Matching a set Young's modulus among crystals that contain selenium

Target: a Young's modulus of 110 GPa, within 3 GPa, among 12 crystals that contain selenium. Calculations run one candidate at a time, with LDA in SIESTA. The candidates, with volume per atom as known from earlier calculations:

| candidate | volume per atom (Å³) |
|---|---|
| Pb4Te3Se (Pm-3m) | 31.74 |
| LiAl2AgSe4 (I-4) | 23.01 |
| CdPbSe2 (R-3m) | 24.78 |
| Bi2SeO2 (I4/mmm) | 18.16 |
| SnTeSe (P3m1) | 26.85 |
| W2Te3Se (C2/m) | 23.26 |
| RbLiSe (P4/nmm) | 24.53 |
| ZrSeS (P3m1) | 22.44 |
| ZnCd2Se3 (P3m1) | 25.09 |
| GaInSe2 (P6_3mc) | 25.66 |
| HfTaSe4 (P2/m) | 21.76 |
| AlGaSe3 (R-3) | 20.57 |

The choice follows earlier results for crystals that contain selenium: those with a larger volume per atom mostly have a lower Young's modulus. The search begins with AlGaSe3, whose Young's modulus is 80 GPa. Since the value is too low, Bi2SeO2 is tried next for its smaller volume per atom of 18.16 Å³. It gives 111 GPa. This is the crystal sought, and the search ends.